For NbWSiC (R3m), the biaxial strain in the (0001) plane is sought at which the Fermi velocity equals 3.888 ×10⁵ m/s, with a tolerance of 0.004 ×10⁵ m/s. The values are obtained from calculations with PBE in CP2K 2026.2. The set of permitted settings comprises 0, +1.2, +2.4 and +3.6 % and nothing beyond these.

The first run, at 0 %, gives 3.948 ×10⁵ m/s.

The search began at the edge of the range of settings, where the computed value proved too high. All remaining candidates lie on a single side, and among them +2.4 % is examined next, with a result of 3.890 ×10⁵ m/s.

The target is thereby reached within the tolerance, and the search closes after two runs.